The goal is a minimum direct gap of 0.68 eV, within 0.10 eV. There are 14 crystals of three elements to choose from, and each is calculated with mBJ in VASP 6.6.1 only when needed. Structures were not relaxed with the method used here but earlier, with PBE+D3(BJ).

The following table gives the mean atomic mass, which is known in advance for all candidates:

| candidate | mean atomic mass (u) |
|---|---|
| As2Te2S (R3m) | 87.4 |
| ZrHf3Se8 (P2/m) | 104.9 |
| GeSn2Se6 (C2/m) | 87.1 |
| PtSnS4 (P-3m1) | 73.7 |
| In2TeSe (R3m) | 109.1 |
| MgHfO3 (P4mm) | 50.2 |
| ScAuCl4 (C2/m) | 64.0 |
| CdSnO2 (P2_1/m) | 65.8 |
| WMoO4 (P-6m2) | 57.3 |
| MgSnO3 (P4mm) | 38.2 |
| Ga2SeS (P6_3mc) | 62.6 |
| Mo4SeS7 (Pm) | 57.3 |
| W4Se7S (Cm) | 110.0 |
| W3MoTe8 (Pmm2) | 139.0 |

In earlier results for crystals of three elements, crystals with a higher mean atomic mass mostly show a smaller minimum direct gap. That is the rule used here to select candidates.

First, ScAuCl4 is calculated, giving 1.46 eV. Since the result is too high, we pick a crystal with a higher mean atomic mass, namely GeSn2Se6 (87.1 u), and get 0.69 eV. Since the result lies within the tolerance, the search is over and this crystal is the one sought.